Which of 14 crystals of space group P4/mmm has a transverse speed of sound of 3.50 km/s, within a tolerance of 0.07 km/s? To answer this, the transverse speed of sound of individual candidates is calculated in turn with PBEsol in the unnamed code.

The mean atomic mass of each candidate is already known and is listed in the following table.

```
candidate	mean atomic mass (u)
SrFeO2	43.9
Ta2AlRu3	115.3
HfZn2Ga	94.7
MgZr2As3Cl	66.7
Ca3HgO4	48.1
SrHf2PbO6	74.8
PdRuSi2	65.9
NbAlRh2	81.4
TaNbRu2	119.0
Ba3ZrSn2O9	59.0
TiAl	37.4
Hf2TaNbC4	84.9
Y2Sc5AlN8	33.9
Ru3WSi2	90.5
```

Earlier results for crystals of space group P4/mmm show that those with a higher mean atomic mass mostly have a lower transverse speed of sound. This tendency guides the choice of candidates here.

1. For Ta2AlRu3, the first crystal considered, the transverse speed of sound comes out as 2.62 km/s.
2. To raise the result, a candidate with a lower mean atomic mass is selected, namely Ru3WSi2 (90.5 u). It yields 3.49 km/s.

With this result, the crystal sought has been found, the target of 3.50 km/s having been met after two runs.